The task was to identify, among 11 crystals that contain aluminium, a crystal with a Young's modulus of 32.48 GPa ± 6.00 GPa. I calculated candidates one by one using PET-MAD-S 1.6 in UPET 0.3.1. I start from the formation energy of the candidates, which earlier calculations have already determined. The values are listed below.

| candidate | structure | formation energy (eV/atom) |
|---|---|---|
| Al4Sb3As | P3m1 | -0.31 |
| Al3Ga3Cd2 | P-4m2 | 0.14 |
| ScAlGa2N4 | P-42m | -1.15 |
| Al2InBSb4 | P3m1 | 0.07 |
| Al2GaInSb4 | Amm2 | -0.23 |
| Al2In4As3N3 | P3m1 | -0.20 |
| ScAl2GaN4 | R-3m | -1.31 |
| Zn4AlGaAg2Se8 | Amm2 | -0.75 |
| AlGaAu | half-Heusler | -0.35 |
| Al3Ga2SbP4 | Cm | -0.52 |
| AlGaSbAs | I2_12_12_1 | -0.37 |

Among crystals that contain aluminium, earlier results indicate that a higher formation energy usually comes with a lower Young's modulus. This tells me which candidate to try.

Starting candidate: Al2In4As3N3, result 82.35 GPa. The result is above the target. Next came Al2InBSb4, with a higher formation energy of 0.07 eV/atom, which gave 73.23 GPa. Since the value exceeds the target, I took Al3Ga3Cd2, whose formation energy is higher at 0.14 eV/atom. The result was 36.19 GPa. The calculation for Al3Ga3Cd2 gave 36.19 GPa, which meets the target of 32.48 GPa. The search took three runs.